Using PBE in FLEUR, we look for the thickness of a film with (110) faces at which TiOs (CsCl type) has a density of states near the Fermi level of 0.692 states/eV per atom, give or take 0.010 states/eV per atom. All structures were first relaxed with PBEsol and then used as they were. Calculations are available only at the following settings: 6.5, 8.7, 10.8 and 13 Å.

The search begins with a run at 6.5 Å, which gives 0.833 states/eV per atom.
The first run used the setting at one end of the available range, and its result was too high. That leaves only the settings on one side, so the workflow moves on to 8.7 Å, which gives 0.693 states/eV per atom.
Since this is close enough to 0.692 states/eV per atom, within the tolerance, no further runs are needed. The search took two runs in total.